Searching crystals that contain selenium for a target volume per atom

The aim is to identify one of 12 crystals that contain selenium with a volume per atom of 23.3 Å³, accurate to 0.5 Å³, and PBE calculations in the unnamed plane-wave code are carried out candidate by candidate.

The table below gives the mean atomic mass of each candidate, which is known beforehand.

```
candidate      structure  mean atomic mass (u)
Na7LiSe4           P-43m                    40
Zn3CdHgPbSe6          Cm                    99
W2MoSe9             Cmmm                    98
Rb5CuSe3           P-62m                    81
Se3S5             I4/mmm                    50
ZnAl2Se4             I-4                    62
Mg2Zn3SnSe3S3       P31m                    58
Zn5SeS4              R3m                    53
K2CdSiSe4            I-4                    67
Zr3HfSe8            Pmm2                    90
Zn3Cd3Se5S          P3m1                    80
SnPb2SeS2           I4mm                   113
```

The choice of candidates was guided by earlier results for crystals that contain selenium, in which a higher mean atomic mass is mostly accompanied by a larger volume per atom. W2MoSe9 is taken as the first candidate and yields 32.8 Å³. Too high a result leads next to ZnAl2Se4, whose mean atomic mass of 62 u is lower, and the calculation gives 24.8 Å³. The linear estimate points to a mean atomic mass of about 55 u, and among the crystals still available Zn5SeS4, at 53 u, lies closest. It gives 20.8 Å³. A straight line through the last two results puts the target at a mean atomic mass of about 59 u. Of the remaining candidates, Mg2Zn3SnSe3S3 comes nearest with 58 u, and it gives 24.7 Å³. In this case the search was unsuccessful. Its guiding rule and the data gathered indicate that the wanted crystal would have a mean atomic mass between 53 u and 58 u. Because no untested candidate lies within that interval, the search stopped at this point, with Mg2Zn3SnSe3S3's value of 24.7 Å³ as the nearest result.